Calculations with PBE in GPAW are used to locate the biaxial strain in the (001) plane at which Si5SnC2 (Cm) has an in-plane stress of 5.9 GPa, within 0.6 GPa. Calculations are available only at -3, -1.5, +1.5 and +3 %.

The search starts at +1.5 %, where the result is 3.1 GPa. So far the value is too low. It is known that more stretching needs more tensile stress. The next run accordingly used +3 % and obtained 6.0 GPa.

With this result inside the tolerance, the search is complete. Interpolation between the runs places the exact value of 5.9 GPa at about +2.95 %.